For LaLuAl2O6 (R32), we look for the biaxial strain in the (0001) plane that gives a minimum direct gap of 4.912 eV within 0.010 eV. Each run is a calculation with PBE+D3(BJ) in Quantum ESPRESSO 7.5. All structures were first relaxed with PBE, and the calculations were then performed on them. Each run must use one of the following settings: 0, +1, +2 and +3 %.

Starting at +3 %, the value comes out as 4.687 eV. An extreme setting was tried first. Its result falls short of the target, which leaves settings on one side only. Next: +2 %, with 4.836 eV. The value moved toward the target without reaching it. Continuing in the same direction, +1 % gives 4.913 eV. This agrees with the target of 4.912 eV within the tolerance, which concludes the search after three runs.

The following table records each of the preceding runs, arranged in the order in which they were made.

```
strain (%)  minimum direct gap (eV)
3                             4.687
2                             4.836
1                             4.913
```